To find the biaxial strain in the (001) plane that brings the maximum zone-centre phonon frequency without LO shift of GaInP2 (P-4m2) to 325.7 cm⁻¹ (tolerance 1.0 cm⁻¹), we ran a series of PBEsol calculations in VASP. Only the settings 0, +0.8, +1.6 and +2.4 % are accessible in the present set of runs.

We started at +2.4 %, which gives 322.6 cm⁻¹. +0.8 % was tried next, because the first run, made at the end of the range of settings, gave a value that was too low and left candidates on one side only. It gave 332.3 cm⁻¹. From a straight line through the two most recent points, the target lies at roughly +1.89 %. At +1.6 %, the closest setting available, we obtain 327.5 cm⁻¹. The search ended without a match. Although the target of 325.7 cm⁻¹ falls between the results for +1.6 % and +2.4 %, which are adjacent settings, both lie outside the tolerance. Of the two, +1.6 % comes closest (327.5 cm⁻¹). A straight line between them reaches the target at roughly +1.89 %.

For completeness, the table below gives every run described above in chronological order.

```
strain (%),"max. phonon at Γ, no LO shift (cm⁻¹)"
2.4,322.6
0.8,332.3
1.6,327.5
```